**Adjusting the pressure to set the lattice parameter c of ThRh2 (P6_3/mmc)**

We sought the pressure at which ThRh2 (P6_3/mmc) had a lattice parameter c of 5.8896 Å, within 0.0040 Å, and answered the question with r2SCAN in the unnamed plane-wave code. Only the settings 0, 1.5, 3, 4.5 and 6 GPa were open to calculation.

A first run was made at 0 GPa. It gave 5.9268 Å. So far the result had been too high. It is known that pressure usually shortens the lattice parameters. The search therefore moved to 3 GPa, and this gave 5.8811 Å. Because the target fell between the results obtained at 0 GPa and 3 GPa, the following run was made at 1.5 GPa. It gave 5.9034 Å. No setting met the tolerance. The target of 5.8896 Å fell between the results for the adjacent settings 1.5 GPa and 3 GPa, of which 3 GPa came closer with 5.8811 Å. Linear interpolation placed the target at about 2.4 GPa.